### Selecting from crystals that contain cobalt by their densities

This section searches 8 crystals that contain cobalt for one with a density of 7.5 g/cm³, to within 0.1 g/cm³. Candidates are calculated one at a time with PBEsol in VASP.

Each candidate's mean atomic mass is known from the outset and is listed below.

| candidate | structure | mean atomic mass (u) |
|---|---|---|
| CoSi | P2_13 | 43.5 |
| CoO | R3m | 37.5 |
| AlCo | CsCl type | 43.0 |
| CoSn3 | Cu3Au type | 103.8 |
| Co2Si | P6_3/mmc | 48.7 |
| TaCo | CsCl type | 119.9 |
| CoSi2 | I4/mcm | 38.4 |
| TiCo | CsCl type | 53.4 |

For crystals that contain cobalt, it is known from earlier results that the mean atomic mass and the density mostly rise together: those with a higher mean atomic mass tend to have a higher density. This served as a guide in choosing. The first candidate is TaCo, and its density comes out as 14.4 g/cm³. The value exceeds the target, and the search therefore moves to a lower mean atomic mass. For CoO (R3m), with a mean atomic mass of 37.5 u, the result is 5.9 g/cm³. By a linear estimate from the last two runs, the target lies at a mean atomic mass of about 53.0 u. The calculation for the nearest remaining candidate, TiCo with 53.4 u, gives 7.0 g/cm³. With the result too low, CoSn3 is chosen next for its higher mean atomic mass of 103.8 u. It gives 8.1 g/cm³. Within the four runs that were made, no crystal reached the target. The remaining window for the mean atomic mass, bounded by 53.4 u below and 103.8 u above, follows from the results and from the rule that directed the search, and none of the untried candidates lies inside it. The nearest value obtained was that of TiCo, 7.0 g/cm³.